Finding the thickness of a film with (100) faces that gives ZrGeTe (P4/nmm) a chosen work function

At what thickness of a film with (100) faces does the work function of ZrGeTe (P4/nmm) come to 4.34 eV, give or take 0.01 eV? This search answers the question with PBEsol calculations run in VASP 6.6.1. All calculations start from structures previously relaxed with PBE. Runs are available at 3.8, 5.8, 7.7 and 9.6 Å and at no other settings.

The first run, at 3.8 Å, gives 4.48 eV. With the first run at a limit of the range and its value too high, the remaining choices all lie on one side. The run at 7.7 Å yields 4.34 eV. This is within the tolerance, so the search is complete.